## Adjustment of strain along [100] under uniaxial stress to reach a specified mean nearest-neighbour distance for Mg2SeS (P-4m2)

This search addresses the strain along [100] under uniaxial stress at which Mg2SeS (P-4m2) attains a mean nearest-neighbour distance of 2.479 Å (tolerance 0.001 Å), using VASP at the PBEsol level. Only the settings -3, -2, -1 and 0 % were accessible to the calculations.

The search is started at 0 %, where 2.486 Å is obtained. The value obtained so far was too high. Since stretching a crystal usually moves its atoms apart, the search was moved to −2 %, where 2.480 Å was obtained. This result is within the tolerance, so the search was concluded.